## Finding the thickness of a film with (11-20) faces that gives HfMoCN (P3m1) the wanted work function

The goal is a work function of 4.188 eV, within 0.010 eV, for HfMoCN (P3m1). The setting to adjust is the thickness of a film with (11-20) faces, and each run uses LDA in Quantum ESPRESSO 7.5. You may choose from 4.4, 5.9, 7.4 and 8.8 Å, and no other settings are possible.

A first calculation at 4.4 Å yields 4.096 eV.
Since the starting setting was an extreme one and its result came out too low, the search can only move in one direction. Trying 5.9 Å gives 4.187 eV.
Since this is within the tolerance, no further runs are needed. In total the search took two runs.